At which biaxial strain in the (10-10) plane does KLaO2 (R-3m) attain a volume per atom of 19.38 Å³ within 0.05 Å³? I address this question with PET-OMat-S+D3(BJ) in UPET. The settings available to me were 0, +1.2, +2.4 and +3.6 %, and I have no results in between.

At 0 %, the first calculation yields 18.39 Å³. At this point my result was too low. It is known that stretching a crystal usually gives it more volume, so the next setting I chose was +1.2 %, and it yielded 18.71 Å³.

From a linear estimate based on the last two runs, I expect the target near +3.7 %. I run the closest available setting, +3.6 %, and obtain 19.37 Å³. This matches the target of 19.38 Å³ within the tolerance, so I stopped the search after three runs.